The question here is at which pressure the volume per atom of Cu7Rh (P-6m2) reaches 12.60 Å³, within 0.04 Å³. We answer it with r2SCAN calculations in VASP. The list of possible settings is short: 0, 2.5, 5, 7.5 and 10 GPa. Nothing outside that list can be run.

The first run is at 0 GPa, and it gives 13.04 Å³.

The value so far is too high. We know that pressure lowers the volume per atom, so the next setting should be on the side this points to. That is 5 GPa, and it gives 12.63 Å³.

This result is close enough to the target of 12.60 Å³, which ends the search.